Using VASP with rev-vdW-DF2, the workflow calculates the effective electron mass of 11 crystals of two elements one by one until it finds a value of 2.15 mₑ, within 0.08 mₑ.

For each candidate, the minimum direct gap is known from previous calculations. The values are as follows.

| candidate | minimum direct gap (eV) |
|---|---|
| PdO2 (CdI2 type) | 1.339 |
| SO2 (Aea2) | 3.207 |
| MoS2 (R3m) | 1.732 |
| P2S3 (Pnma) | 0.888 |
| BiF5 (P6_3/mmc) | 2.026 |
| PF3 (P6_3) | 5.907 |
| PbO (Cmce) | 1.815 |
| PbS (rock salt) | 0.393 |
| GaS (R-3m) | 1.379 |
| CaTe (rock salt) | 2.568 |
| CdCl2 (R-3m) | 3.455 |

In earlier results for crystals of two elements, crystals whose minimum direct gap is larger mostly have an effective electron mass that is larger, which serves as a guide for the selection. Starting the search, GaS is calculated first and gives 0.18 mₑ. With the last result too low, CdCl2 is chosen next for its larger minimum direct gap of 3.455 eV. Its calculation gives 0.35 mₑ. The result falls short of the target, so the search moves to PF3, whose minimum direct gap of 5.907 eV is larger. It gives 2.16 mₑ. This crystal is therefore the one the search was looking for, and the search ends after three runs.